**Matching the in-plane stress of HfIn2GeO7 (Cm) to a target through the biaxial strain in the (001) plane**

Question: which biaxial strain in the (001) plane gives HfIn2GeO7 (Cm) an in-plane stress of −6.690 GPa, to within 0.600 GPa? Runs with MACE 0.3.16 at the MACE-MPA-0 level settle it. Runs are available only at -3, -1.5, +1.5 and +3 %.

The first run, at +1.5 %, gives 2.896 GPa. With the value too high and given that more stretching needs more tensile stress, the search continues at −3 %: −6.311 GPa. This lies close enough to the target of −6.690 GPa, and the search is complete after two runs.